The search covers 10 crystals of space group I-42m and stops at one whose band gap is 5.849 eV, within 0.100 eV. Calculations use PBE0@PBE in GPAW, one candidate per run. These calculations start from structures relaxed with another method, PBEsol. The mean atomic mass of each candidate is already known and is listed below.

| candidate | mean atomic mass (u) |
|---|---|
| K3NbO8 | 28.2 |
| Zr3GeO8 | 39.5 |
| Na3NbO8 | 24.2 |
| ZnBe3O4 | 19.6 |
| BaHfGa2O6 | 55.1 |
| KLaZr2O6 | 45.6 |
| ZrSn3O8 | 47.9 |
| MgZn2HgTe4 | 108.3 |
| LaAl2BiO6 | 49.8 |
| Zr2GeSnO8 | 41.8 |

In crystals of space group I-42m, the band gap is mostly smaller when the mean atomic mass is higher, as earlier results show. The search uses this trend to pick candidates. Calculation of ZrSn3O8 comes first and gives 4.081 eV. Too low. The next candidate, Na3NbO8, has a lower mean atomic mass of 24.2 u and gives 5.845 eV. That is within the tolerance, which ends the search with this crystal.